PBEsol calculations in VASP 6.6.1 are used to find the biaxial strain in the (11-20) plane at which Fe2Ni (CdI2 type) has a net spin moment per atom of 1.751 μB, to within 0.009 μB. The available settings are -3, -2, -1 and 0 %, and no runs can be made at other values.

Starting at -1 %, the result is 1.813 μB.
This is too high, but one point gives no direction. Trying 0 %, which gives 1.860 μB.
A straight line through the last two runs reaches the target at about -2.3 %. Nearest available setting: -2 %, giving 1.755 μB.
This is within the tolerance, so the search ends.